# Tuning the volume per atom of AlB2PN2 (P3m1) by changing the biaxial strain in the (0001) plane

Suppose we need the volume per atom of AlB2PN2 (P3m1) to be 9.319 Å³, to within 0.020 Å³. At which biaxial strain in the (0001) plane does that happen? Calculations with r2SCAN in VASP can tell us. You cannot pick any value you like here. Runs are possible at -1.5, -0.75, 0, +0.75 and +1.5 %, and at no other settings.

The first calculation, at 0 %, gives 9.561 Å³. So far the value is too high. Since stretching a crystal usually gives it more volume, the next setting should lie on the side this points to, so we try −0.75 %. It gives 9.438 Å³.

Using a straight line through the two latest results, the estimate is about −1.48 %. The closest setting we can use is −1.5 %, and it yields 9.319 Å³. That is within the tolerance of the target, so the search is finished.